For CoNi4Si10 (I4/m), the strain normal to the plane depends on the biaxial strain in the (001) plane. Using r2SCAN in VASP, we search for the biaxial strain in the (001) plane that gives 1.2 %, within 0.2 %. Consider only -2, -1, +1 and +2 %, since runs at any other setting are not possible here.

A first calculation at +1 % gives -1.2 %. With the value too low, the next setting is chosen on the side indicated by the fact that a crystal that is stretched in a plane usually gets thinner across it. This is -1 %, and the result is 1.2 %. The value is accepted. In total, two runs were made.